The question here is which strain along [110] under uniaxial stress gives CsRbClF (P4mm) a volume per atom of 35.904 Å³, to within 0.010 Å³. Calculations with PBE, run in VASP, are used to answer it. We can perform runs at 0, +0.5, +1 and +1.5 %, but at no other settings.

Starting at 0 %, the result is 35.651 Å³. The present result is too low, and stretching a crystal usually gives it more volume. This points to +0.5 % as the next setting. There the value comes out at 35.733 Å³. From the last two results a linear estimate of +1.54 % follows. The nearest available setting to this is +1.5 %, which gives 35.908 Å³. This value satisfies the tolerance, so the protocol stops at this point.